Objective: a volume per atom of 14.883 Å³ ± 0.010 Å³ for Al4Cu4PdSn (Cm), reached by adjusting the biaxial strain in the (001) plane. Method: PBEsol, run in GPAW 26.7.0. No settings other than 0, +0.5, +1 and +1.5 % can be run.

Run 1 at 0 %: 14.821 Å³.

Status: the value is too low. It is known that stretching a crystal usually gives it more volume. Setting +0.5 % lies on the side this indicates, and its result is 14.888 Å³. The search ends here, since the result is close enough to the target. Total: two runs.